In this exercise, the biaxial strain in the (0001) plane is varied until the density of NiPSe3 (R-3) lies within 0.01 g/cm³ of 5.01 g/cm³. The density is calculated with r2SCAN+rVV10 in VASP. The settings that can be run are -1.5, -0.75, 0, +0.75 and +1.5 %, and nothing in between.

At −0.75 %, the first run gives 5.12 g/cm³. So far the result is too high, and it is known that stretching a crystal usually lowers its density. The search therefore continues with +0.75 % and obtains 5.01 g/cm³. At +0.75 %, with 5.01 g/cm³, the target of 5.01 g/cm³ is met. The search took two runs.